Target mean nearest-neighbour distance among crystals of space group R3m

Which of 15 crystals of space group R3m has a mean nearest-neighbour distance of 1.89 Å, within 0.04 Å? Mean nearest-neighbour distance is calculated for one candidate at a time with PET-OMat-S in UPET. The candidates and their known mean atomic mass:

| candidate | mean atomic mass (u) |
|---|---|
| MgTiO3 | 24.03 |
| GeSn2C | 80.52 |
| AlGa3P4 | 45.01 |
| LiFe6Si2Ge2 | 49.40 |
| CdRuP2 | 68.86 |
| AlGa6Sb7 | 92.69 |
| Cd2AgAuAs2 | 113.25 |
| CoNi2Ru2Si10 | 43.95 |
| Mg4Zn4Se3S5 | 47.25 |
| CuSbSe2 | 85.81 |
| InAuTe2 | 141.75 |
| MgGeN2 | 31.24 |
| CaSbCN | 46.96 |
| Al4Sb3P | 63.02 |
| SnPbTeS | 121.39 |

For crystals of space group R3m, earlier results indicate that the mean nearest-neighbour distance is mostly larger where the mean atomic mass is higher. Candidates are selected accordingly.

First calculated: InAuTe2, with a mean nearest-neighbour distance of 2.79 Å.

Above target. A candidate with a lower mean atomic mass is taken: LiFe6Si2Ge2, mean atomic mass = 49.40 u, giving 2.43 Å.

The value is too high. MgTiO3, whose mean atomic mass is lower at 24.03 u, is calculated next and gives 1.88 Å.

This is the crystal being searched for, and the search ends.